**Screening crystals of four elements by effective hole mass**

Task: pick out, from 12 crystals of four elements, one with an effective hole mass of 1.7 mₑ (within 0.1 mₑ). The effective hole mass comes from LDA runs in GPAW, one crystal per run.

Each candidate's minimum direct gap is already known from earlier work. Here they are.

| candidate | minimum direct gap (eV) |
|---|---|
| BaCuSF (P4/nmm) | 1.4 |
| MgZnCdTe3 (P3m1) | 1.0 |
| AlCdPS (R3m) | 1.8 |
| Mg4ZnHgO6 (P-3m1) | 1.3 |
| GaBAsP (R3m) | 1.2 |
| Os2P2NF (Pc) | 0.5 |
| V2CdHgO7 (C2) | 2.3 |
| HfTiPb2O6 (P4/mmm) | 1.6 |
| Li2In2Se3S (C2) | 1.6 |
| HfTi2Pb3O9 (Cm) | 2.3 |
| Ga2Cu2Se3S (C2) | 0.4 |
| Cs2LiLuCl6 (R-3m) | 5.1 |

For crystals of four elements, earlier results link minimum direct gap and effective hole mass. Where the minimum direct gap is larger, the effective hole mass is mostly larger too. That steers the search. The first candidate is Mg4ZnHgO6. Its effective hole mass comes out at 1.2 mₑ. A larger minimum direct gap should bring the value up. So we try V2CdHgO7, at 2.3 eV. The result is 1.7 mₑ. That is the crystal we wanted. It took two runs.